Among 10 crystals of space group P1, we look for one whose Debye temperature is 317 K, to within 10 K. Each candidate is calculated separately with SevenNet-0, using SevenNet. The following table gives the mean nearest-neighbour distance for each candidate, as obtained in earlier calculations.

```
candidate     mean nearest-neighbour distance (Å)
Sr3CaIn2Pd4                                 2.924
Ga2CuAgTeSe3                                2.502
Li8SeS3O16                                  1.657
SiGeSnO6                                    1.713
Na8GeSnO6                                   2.146
Sc2GaInO6                                   2.003
AlIn3Bi2P2                                  2.610
SiGe3N4O2                                   1.744
Ge3Se4O2                                    2.073
ScNb2VB4                                    2.094
```

For crystals of space group P1, earlier results suggest a simple trend: the mean nearest-neighbour distance and the Debye temperature tend to move in opposite directions, so a larger mean nearest-neighbour distance mostly means a lower Debye temperature. We let this trend guide the search.

The calculation for Li8SeS3O16 comes first and gives 383 K.

The result is above the target. We therefore choose a candidate with a larger mean nearest-neighbour distance, namely SiGe3N4O2 at 1.744 Å, and obtain 529 K.

The calculation for SiGe3N4O2 moved away from the target. This shows that the mean nearest-neighbour distance is not the only thing that counts, and we continue. We are above the target, and a crystal with a larger mean nearest-neighbour distance comes next: Na8GeSnO6, at 2.146 Å. Its result is 311 K.

Since this falls within the tolerance, this crystal is the answer, found after three runs.